Target: a distance to the site's neighbours of 2.3963 Å for Al5Sb2P3 (I-4m2), within 0.0009 Å. Setting: share of Al replaced by Zn. Method: PBEsol in VASP 6.6.1. Runs can be done only at 0, 4, 10 and 20 %, and at no other settings.

Run one is at 20 % and comes out at 2.3839 Å. Run one used an extreme setting, and its value was too low. That leaves settings on one side only, and 4 % comes next, giving 2.3986 Å. The results at 4 % and 20 % bracket the target. A run at 10 %, between them, gives 2.3963 Å. Close enough to 2.3963 Å, so no further runs are needed.